We want the electronic permittivity of HfNCl (R-3m) to equal 5.151, within 0.004. The setting we vary is the biaxial strain in the (0001) plane. Each run is a PBE+D3(BJ) calculation in the unnamed plane-wave code. Only the following settings can be chosen for a run: 0, +0.8, +1.6 and +2.4 %.

Our starting point is +1.6 %. There the calculation gives 5.125. The value falls short of the target. To learn which way to go, we need another point. At +2.4 % we obtain 5.098. From the last two runs, a linear estimate gives about +0.83 %. The nearest available setting is +0.8 %. It yields 5.154. This result is within the tolerance. No more runs are needed.